Among 8 crystals that contain strontium, we look for one whose maximum zone-centre phonon frequency without LO shift comes to 186 cm⁻¹, with a tolerance of 20 cm⁻¹. We compute the maximum zone-centre phonon frequency without LO shift candidate by candidate, using rVV10 in the unnamed code.

The table below lists the mean nearest-neighbour distance for each candidate, taken from earlier calculations.

\begin{tabular}{lrr}
\hline
candidate & structure & mean nearest-neighbour distance (Å) \\
\hline
SrSiP2 & P3m1 & 2.39 \\
Sr2TaBiO6 & Pmm2 & 2.12 \\
SrSnBr4 & P4/nmm & 2.98 \\
SrZrSnPbO6 & F-43m & 2.24 \\
SrSnO2 & Cmc2\_1 & 2.24 \\
Sr2Bi2Te5 & P-3m1 & 3.22 \\
Sr2NbBiO6 & Pmm2 & 2.11 \\
SrSnO2 & P4mm & 2.30 \\
\hline
\end{tabular}

For crystals that contain strontium, earlier results link a larger mean nearest-neighbour distance to a lower maximum zone-centre phonon frequency without LO shift in most cases, and this guides the choice.

The search opens with SrSnO2 (Cmc2_1), which gives 520 cm⁻¹. This is above the target, so we pick a crystal with a larger mean nearest-neighbour distance next: SrSnBr4, with a mean nearest-neighbour distance of 2.98 Å. It gives 176 cm⁻¹. This matches 186 cm⁻¹ within the tolerance, so the search ends here after two runs.